Crystals that contain phosphorus: locating a crystal by its Young's modulus

Among 9 crystals that contain phosphorus, I searched for a Young's modulus of 115 GPa within 10 GPa, running AM05 in SIESTA 5.4.2 for one candidate at a time. For reference, here is the volume per atom of every candidate, taken from earlier calculations:

```json
[
  {"candidate": "RbAu3PBr", "structure": "P3m1", "volume per atom (Å³)": 28.42},
  {"candidate": "AlP", "structure": "zinc blende", "volume per atom (Å³)": 20.72},
  {"candidate": "GaB3P4", "structure": "P-43m", "volume per atom (Å³)": 13.72},
  {"candidate": "InP", "structure": "zinc blende", "volume per atom (Å³)": 25.95},
  {"candidate": "InP", "structure": "wurtzite", "volume per atom (Å³)": 25.94},
  {"candidate": "NbP", "structure": "WC type", "volume per atom (Å³)": 15.57},
  {"candidate": "GaBP2", "structure": "P-4m2", "volume per atom (Å³)": 15.70},
  {"candidate": "Ga2SbP", "structure": "P-4m2", "volume per atom (Å³)": 24.66},
  {"candidate": "K4HgAsP", "structure": "R3m", "volume per atom (Å³)": 36.63}
]
```

Earlier results for crystals that contain phosphorus show that those with a larger volume per atom mostly have a lower Young's modulus. That guides the choice here.

First candidate: InP (zinc blende), with a Young's modulus of 84 GPa. Below target, so the next candidate has a smaller volume per atom: Ga2SbP at 24.66 Å³. It gives 97 GPa. The result is too low. AlP, whose volume per atom is 20.72 Å³ and so smaller, gives 117 GPa. This crystal meets the target within the tolerance. Total: three runs.